Calculations with PBE+D3(BJ) in VASP 6.6.1 are used to identify, among 14 crystals of two elements, a crystal with a band gap of 4.1 eV, within 0.2 eV. Candidates are taken one at a time. Before these calculations, the structures had been relaxed with PBE. For each candidate, the mean atomic mass is known in advance. The values are:

| candidate | mean atomic mass (u) |
|---|---|
| AlN (wurtzite) | 20.5 |
| AlCl3 (P321) | 33.3 |
| Si3N4 (P6_3/m) | 20.0 |
| InN (wurtzite) | 64.4 |
| Ge3Sb4 (P6_3/m) | 100.7 |
| CsI3 (Pnma) | 128.4 |
| K4P3 (Cmcm) | 35.6 |
| CaSi2 (R-3m) | 32.1 |
| CsBi (P2_1/c) | 170.9 |
| CaO (rock salt) | 28.0 |
| Hg5Sn (R32) | 186.9 |
| LaIn3 (Cu3Au type) | 120.8 |
| SiO2 (P4_12_12) | 20.0 |
| GaN (wurtzite) | 41.9 |

Among crystals of two elements, earlier calculations indicate that those with a higher mean atomic mass generally have a smaller band gap, and the selection was made on this basis.

Starting with AlCl3, the calculated value is 2.5 eV. Since the result is too low, Si3N4 is chosen next for its lower mean atomic mass of 20.0 u. Its calculated value is 4.2 eV. Its value lies within the tolerance, and it is thus the crystal sought.